# Finding the biaxial strain in the (001) plane at which Pt3Rh (Cu3Au type) reaches a target Fermi velocity

This section seeks the biaxial strain in the (001) plane that brings the Fermi velocity of Pt3Rh (Cu3Au type) to 3.420 ×10⁵ m/s, within 0.008 ×10⁵ m/s. The calculations are done with PBEsol in SIESTA. Within this work, runs are possible at -1.2, 0, +1.2 and +2.4 % and at no other settings.

Starting at +2.4 %, the calculation gives 3.347 ×10⁵ m/s. Because the opening run already used the outermost setting and came out too low, the search could move in one direction only. The next run used 0 %, with the result 3.497 ×10⁵ m/s. A straight line through the last two runs reaches the target at about +1.2 %. The nearest available setting is +1.2 %, and it gives 3.422 ×10⁵ m/s. The tolerance is satisfied at this point, which concludes the search.